## A worked search through crystals of space group Pmm2 for a given density

The question is which of 10 crystals of space group Pmm2 has a density of 4.84 g/cm³, within 0.20 g/cm³. It is answered by calculating the density of the candidates one by one, with PBE in SIESTA 5.4.2.

The mean atomic mass of each candidate is already known and is listed in the following table.

```
candidate    mean atomic mass (u)
BNO2                           14
BaSnAsI                       114
MgCd2SnO4                      54
V3Al2Mo3                       62
HfTaNb2Si4                     82
Al6Sb3AsP2                     55
VCrN2                          33
InCuAg5Sn                     105
In3Au2Pd2Sn                   134
Ti2CN                          30
```

Earlier results for crystals of space group Pmm2 show that those with a higher mean atomic mass mostly have a higher density. This is used to guide the choice of the next candidate.

1. The calculation is first made for BNO2, giving 2.52 g/cm³.
2. The result lies below the target. For this reason MgCd2SnO4 is taken next, as its mean atomic mass is higher (54 u). A value of 5.36 g/cm³ is obtained.
3. The value is too high. The next candidate is therefore VCrN2, whose mean atomic mass of 33 u is lower, and 6.50 g/cm³ is found for it.
4. With VCrN2, the search has moved away from the target, contrary to the rule of thumb. Mean atomic mass is thus only a rough guide, and further candidates are tried. A lower mean atomic mass should bring the value down, so Ti2CN is chosen, with 30 u. Its result is 4.87 g/cm³.

The crystal that was sought has thus been found.